The task is to pick, from 13 crystals of four elements, a crystal whose effective hole mass is 1.009 mₑ, give or take 0.030 mₑ. Each candidate is calculated in turn with GLLB-SC, using GPAW 26.7.0. The atomic positions and cell shapes come from an earlier relaxation with PBEsol. The table below lists the minimum direct gap of each candidate, known from earlier calculations.

| candidate | minimum direct gap (eV) |
|---|---|
| BaTi2PbO6 (I4mm) | 3.9 |
| Al2In2SeS3 (Pm) | 3.0 |
| MgZn5Te3S3 (P3m1) | 1.1 |
| MgBeHg2S4 (P3m1) | 1.1 |
| GaInBi2S6 (P-6m2) | 1.6 |
| MgZn5Te2S4 (P3m1) | 0.9 |
| GaB2PN2 (P3m1) | 1.1 |
| Mg3PbTe2Se2 (Cm) | 3.4 |
| ZnHgSeS (R3m) | 1.0 |
| CaAlSiH (P3m1) | 1.8 |
| MgZn2Be2O5 (Cm) | 4.6 |
| Al6SbAs2P3 (C2) | 2.0 |
| ZnCd5SeS5 (P2) | 2.3 |

Earlier results for crystals of four elements show that those with a larger minimum direct gap mostly have a larger effective hole mass as well. We can use this to guide our choice among the candidates. First we take ZnCd5SeS5, for which the effective hole mass is 0.370 mₑ. Too low, so next comes BaTi2PbO6 with a larger minimum direct gap of 3.9 eV, giving 1.012 mₑ. This lies close enough to 1.009 mₑ, so the search ends with this crystal after two runs.